# Looking through films with (11-20) faces for a given ionisation energy

Among 10 films with (11-20) faces, I searched for one with an ionisation energy of 3.78 eV, to within 0.10 eV, calculating candidates one by one with PBE+D3(BJ) in SIESTA 5.4.2. The geometries come from an earlier relaxation with r2SCAN. I list the band gap of each candidate here, as known from earlier calculations.

```
candidate         crystal structure    film  band gap (eV)
CaAgAs(11-20)              P6_3/mmc   8.8 Å          0.373
MgZnSe2(11-20)                 P3m1   6.2 Å          2.778
Al2AsP(11-20)                   R3m   7.9 Å          1.308
CaSb2O6(11-20)                P-31m   8.0 Å          1.783
InB3Sb2P2(11-20)                R3m   3.7 Å          1.033
CsCd4P3(11-20)                 R-3m   8.7 Å          0.687
CaClF(11-20)               P6_3/mmc   5.9 Å          5.176
NaBiS2(11-20)                  R-3m   4.1 Å          2.302
In3AsP2(11-20)                 P3m1   8.5 Å          1.298
GaAlAs2(11-20)                  R3m  12.2 Å          1.032
```

In earlier results for films with (11-20) faces, the band gap and the ionisation energy mostly rise together, with a larger band gap usually meaning a higher ionisation energy. This guides my choice. My first calculation is for Al2AsP(11-20). The result is 5.37 eV. That is too high, so I take a crystal with a smaller band gap: CaAgAs(11-20), with 0.373 eV. It gives 3.71 eV. This is the crystal I was looking for.